## Screening sheets that contain oxygen for a chosen minimum direct gap

Of 9 sheets that contain oxygen, one was sought with a minimum direct gap of 2.677 eV, within 0.060 eV. The minimum direct gap was calculated candidate by candidate, using r2SCAN+rVV10 in the unnamed plane-wave code. The table below records the mean nearest-neighbour distance of the candidates, taken from earlier calculations.

```
candidate,form,mean nearest-neighbour distance (Å)
SnPb3O4,3 layers,2.24
V2MoO8,single layer,1.71
SnPbO2,single layer,2.20
V2O5,2 layers,1.68
HgSO4,2 layers,1.60
W4S3O5,single layer,2.11
NbI2O,single layer,2.34
Pt4SeS3O4,single layer,2.20
MgGeSn2O4,single layer,2.01
```

Guide for the choice: in earlier results for sheets that contain oxygen, those with a larger mean nearest-neighbour distance mostly had a smaller minimum direct gap.

The search began with NbI2O. Result: 1.195 eV.

To bring the value up toward the target, a smaller mean nearest-neighbour distance was tried: V2MoO8, at 1.71 Å, which gave 2.084 eV.

Too low, so a crystal with a smaller mean nearest-neighbour distance was taken next: HgSO4 (mean nearest-neighbour distance 1.60 Å). It gave 2.686 eV.

That matched the target of 2.677 eV within the tolerance, and the search among crystals stopped here.